## Finding the strain along [001] under uniaxial stress that gives MgCr2O4 (Cmcm) a set transverse strain

The task was to find the strain along [001] under uniaxial stress that brought the transverse strain of MgCr2O4 (Cmcm) to 0.11 %, within 0.02 %. Calculations were done with PBE in Quantum ESPRESSO. Only the settings -1, -0.5, +0.5 and +1 % were accessible to the calculations.

Starting at +1 %, we obtained -0.24 %.

Because a crystal that is stretched in one direction usually shrinks across it, and the value so far was too low, we moved to +0.5 %. It gave -0.12 %.

Following a straight line through the previous two runs to about -0.46 %, we ran at the nearest setting, -0.5 %, and obtained 0.12 %.

It was within the tolerance, so the search stopped there.

The runs described above are summarised below in chronological order.

```
strain (%),transverse strain (%)
1,-0.24
0.5,-0.12
-0.5,0.12
```